Among 13 crystals that contain gallium, which one reaches a band gap of 3.508 eV, within 0.100 eV? Candidates are calculated one by one with r2SCAN in VASP. Before these runs, all structures were relaxed with PBEsol. Each candidate's mean atomic mass is already available and listed here.

| candidate | mean atomic mass (u) |
|---|---|
| AlGa5N6 (R3) | 38 |
| Al2GaCu2 (P3m1) | 50 |
| ScAl2GaN4 (R3m) | 28 |
| AlGaIn2As3P (Pm) | 73 |
| GaIn5As5N (Cm) | 86 |
| Al3GaInSb5 (Pm) | 87 |
| Al2GaAsP2 (Imm2) | 43 |
| Al4GaN5 (R3m) | 25 |
| AlGaB2As4 (Pmm2) | 52 |
| MgGa6Co6 (P6/mmm) | 61 |
| GaAgTeSe (P3m1) | 96 |
| Al3Ga2As4N (I-4m2) | 53 |
| Ga3Os (P4_2/mnm) | 100 |

Earlier results for crystals that contain gallium show that those with a higher mean atomic mass mostly have a smaller band gap, which helps guide the choice.

First up is Ga3Os, which gives 0.835 eV. Too low. Moving to a lower mean atomic mass, the next candidate is Al2GaAsP2 at 43 u, giving 1.754 eV. To bring the value up, Al4GaN5 is next, as its mean atomic mass is lower (25 u). The result is 3.477 eV. Close enough: this is the crystal that was wanted.